**The strain along [1-100] under uniaxial stress at which MgTe (wurtzite) reaches a target minimum direct gap**

To find the strain along [1-100] under uniaxial stress for which the minimum direct gap of MgTe (wurtzite) is 3.165 eV (within 0.006 eV), I ran a series of HSE06@PBE calculations in GPAW 26.7.0. All calculations used structures that had previously been relaxed with PBEsol. Only 0, +1, +2 and +3 % can be used as settings.

At 0 %, the first calculation yields 3.280 eV. First run: an extreme setting, and the value is too high. There is nothing further out in that direction, so the search moves the other way. +1 % gives 3.245 eV.

Drawing a straight line through the two most recent results puts the target at roughly +3.3 %. The nearest setting I can use is +3 %. It gives 3.164 eV. This is within the tolerance of the target, so I stopped the search here.

For reference, all of these runs are collected in the following table in the order I made them.

```
strain (%)  minimum direct gap (eV)
0                             3.280
1                             3.245
3                             3.164
```